### Target Debye temperature among crystals that contain thorium

The task is to find, among 13 crystals that contain thorium, a crystal with a Debye temperature of 169.90 K, within 10.00 K. Candidates are calculated one at a time with SevenNet-0 in SevenNet 0.13.0. The table lists the mean nearest-neighbour distance of the candidates, as obtained in earlier calculations.

```
candidate            mean nearest-neighbour distance (Å)
ThOs2Ge2 (I4/mmm)                                 2.6430
ThRh3 (Cu3Au type)                                2.9273
ThMoB4 (Cmmm)                                     2.0616
ThIr2 (cubic Laves)                               2.8847
ThVB4 (Cmmm)                                      2.0284
ThGeTe (I4/mmm)                                   3.1043
ThZr2O6 (C2/m)                                    2.0863
Th4Se3SO4 (I4mm)                                  2.6387
Th2SiGeTe2 (P4/mmm)                               3.0827
ThYNi4B4C2 (Cmmm)                                 1.8802
ThRu2Ge2 (I4/mmm)                                 2.6305
ThSbTe (P4/nmm)                                   3.2367
Th4SeS3O4 (I4mm)                                  2.6154
```

In earlier results for crystals that contain thorium, the Debye temperature is mostly lower when the mean nearest-neighbour distance is larger. This relation is used to select the next candidate.

First, ThVB4 is calculated. Its Debye temperature is 473.46 K. Too high. Moving to a larger mean nearest-neighbour distance, the next candidate is ThSbTe (3.2367 Å), with a result of 163.60 K. This lies inside the tolerance, which identifies this crystal as the one sought.